### Finding a crystal with a chosen formation energy among crystals of space group Immm

Which of these 14 crystals of space group Immm has a formation energy of -0.457 eV/atom, within 0.100 eV/atom? The formation energy is calculated for one candidate at a time with PBE in the unnamed code.

Here is the volume per atom of each candidate, from earlier calculations.

| candidate | volume per atom (Å³) |
|---|---|
| TiV3O8 | 10.13 |
| HfTi3O8 | 11.20 |
| HfGe3O8 | 10.60 |
| YSc2In2N5 | 12.80 |
| Ni4IrSi10 | 13.83 |
| Mg3Sn2O5 | 13.39 |
| Nb3WSi8 | 14.51 |
| ZrTi6MoS16 | 20.07 |
| GeSnO4 | 11.18 |
| Ni4PdSi10 | 14.04 |
| Ta3W2C5 | 10.91 |
| Zr2HfO6 | 11.12 |
| TiSi3O8 | 8.71 |
| Rb2NiTe2 | 34.90 |

For crystals of space group Immm, the volume per atom and the formation energy have mostly risen together in earlier results. So we pick candidates with that in mind.

We start with YSc2In2N5 and get -0.914 eV/atom.

The result is too low. We move to Nb3WSi8, whose volume per atom is larger at 14.51 Å³, and get -0.435 eV/atom.

This crystal meets the target, and we stop.